For In2AsP (Pmm2), the goal is a volume per atom of 27.438 Å³, with a tolerance of 0.050 Å³. The setting to vary is the biaxial strain in the (001) plane, and each run is a PBEsol calculation in VASP. The available runs cover 0, +1.5, +3 and +4.5 % and nothing in between.

The search opens at 0 %, where the result is 26.777 Å³. It is known that stretching a crystal usually gives it more volume. With the current value too low, the search moves to +3 % and obtains 27.433 Å³. This lies close enough to the target to end the search.